### Finding the right strain along [001] under uniaxial stress for the transverse strain of HfPtSi (Pnma)

In this part we want to find the strain along [001] under uniaxial stress at which the transverse strain of HfPtSi (Pnma) reaches −0.43 %, within 0.09 %. To answer this we ran calculations with PBEsol in GPAW. The calculations could be done at -3, -1.5, +1.5 and +3 % only.

We started at −1.5 % and got 0.46 %. Since a crystal that is stretched in one direction usually shrinks across it and our value was too high, it made sense to try +1.5 % next. That run gave −0.45 %. That is within the tolerance, so the search stops here. Interpolated from our runs, the setting for exactly −0.43 % is about +1.43 %.